**On the choice of pressure that gives FeCu2Sn (Amm2) a desired volume per atom**

This section follows a search for the pressure that gives FeCu2Sn (Amm2) a volume per atom of 13.67 Å³, within 0.04 Å³, the volume per atom being calculated with SevenNet-0 in SevenNet. The search is confined to the settings 0, 2, 4 and 6 GPa, since these are the only ones at which a run can be made.

At 0 GPa, the starting point, the result is 14.16 Å³.

It is known that pressure lowers the volume per atom. With the current value too high, this fixes the side on which the search must continue, and the run with 2 GPa returned 13.94 Å³.

Taking the last two results as lying on a straight line gives an estimate of about 4.5 GPa for the target. The closest setting available is 4 GPa, where the calculation gives 13.74 Å³.

The last step went the right way but not far enough, so the next run goes further, to 6 GPa. It gives 13.56 Å³.

Although the results for 4 GPa and 6 GPa, which are neighbours among the available settings, bracket 13.67 Å³, neither falls within the tolerance, and the search closes without success. The closer result belongs to 4 GPa, at 13.74 Å³, and a linear interpolation places the target at roughly 4.8 GPa.